### A worked example: the minimum direct gap of CaF2 (fluorite) as a function of the biaxial strain in the (001) plane

The task: find the biaxial strain in the (001) plane at which CaF2 (fluorite) has a minimum direct gap of 6.828 eV, give or take 0.020 eV. Calculations with LDA, run in Elk 10.4.9, will answer it. For the geometry, the structures were taken as relaxed earlier with PBE. You cannot pick any value you like here. Runs are possible at -1, 0, +1 and +2 %, and at no other settings.

Starting at 0 %, the result is 6.997 eV. Too high so far. One run is not enough to tell the direction, so the next calculation is at +2 %, giving 6.674 eV. Using a straight line through the two latest results, the estimate is about +1.0 %. The closest setting we can use is +1 %, and it yields 6.838 eV. That is within the tolerance of the target, so the search is finished.